Calculations with UPET at the PET-OMat-S level are used to find the share of S replaced by Se at which Hf3P2S3 (P-62m) has a lattice parameter a of 7.198 Å ± 0.010 Å. Runs exist for 0, 33.3, 66.7 and 100 % only. Other settings are not covered.

The first run, at 0 %, gives 7.087 Å. After the first run, at a boundary setting, the value fell short of the target. The search continues on the one remaining side with 33.3 %, which yields 7.193 Å. With 7.193 Å at 33.3 %, the target of 7.198 Å is met after two runs.